The task is to find the pressure at which Rb2S (antifluorite) has a band gap of 2.10 eV, give or take 0.01 eV. We use PBEsol+D3(BJ) in PySCF 2.15.1 and try one setting after another. The structures used here were not relaxed with the same method but had been relaxed beforehand with PBEsol. Only 0, 1, 2 and 3 GPa are available as settings for the runs, and any answer must be chosen from among them.

At 0 GPa, the starting point of the search, the result is 1.99 eV. Since the first run sat at the edge of the available settings and its value was too low, all remaining candidates lie on one side. Of these, 1 GPa comes next, and it gives 2.10 eV. The result lies within the tolerance, which means the search is finished. Reaching 2.10 eV took two runs.